Target: a transverse strain of 0.544 % ± 0.050 % for HfSiC2 (R3m). Setting varied: strain along [0001] under uniaxial stress. Method: optB88-vdW, run in CP2K. Runs are possible only at the following settings: -2, -1, +1 and +2 %.

The search starts at -1 %, which gives 0.261 %. So far the value is too low, and a crystal that is stretched in one direction usually shrinks across it. Hence the next run uses -2 %. Result: 0.537 %. This lies within the tolerance of the target, so no further run is needed. Total: two runs.